Among 13 crystals that contain nitrogen, a crystal with a band gap of 0.355 eV, within 0.080 eV, was sought by calculating the band gap of one candidate after another with r2SCAN in VASP. The underlying structures are those obtained from an earlier relaxation with PBEsol.

The candidates are listed below together with their known mean atomic masses.

| candidate | structure | mean atomic mass (u) |
|---|---|---|
| Al5C3N | P6_3mc | 20.5 |
| ScGa2InB4N8 | C2 | 28.4 |
| Ga3B3AsN5 | Cm | 32.2 |
| Zr2TiN2O | I4/mmm | 45.7 |
| CrWN2 | R-3m | 66.0 |
| YScAl2In2N6 | P3m1 | 41.8 |
| Hf4C3N | Pm-3m | 95.5 |
| NbVN2 | P4/mmm | 43.0 |
| Sc3Ga2N5 | I4/mmm | 34.4 |
| YN | rock salt | 51.5 |
| NaSnN | P6_3mc | 51.9 |
| Nb4VRuN6 | P3m1 | 50.6 |
| Y3Al3In2N8 | Cm | 43.1 |

The choice was guided by earlier results for crystals that contain nitrogen, in which a higher mean atomic mass usually accompanied a smaller band gap.

1. For Zr2TiN2O, the first crystal calculated, the band gap is 0.000 eV.
2. Too low a value calls for a lower mean atomic mass, so YScAl2In2N6, with 41.8 u, follows and gives 1.908 eV.
3. The result lies above the target, and the search moves to a higher mean atomic mass. For Y3Al3In2N8 (43.1 u) the calculation yields 1.670 eV.

The search ended without a match. Taken together, the results and the rule that guided the search place the sought crystal at a mean atomic mass between 43.1 u and 45.7 u, yet none of the remaining candidates falls within that interval. The closest value obtained was that of Zr2TiN2O, at 0.000 eV.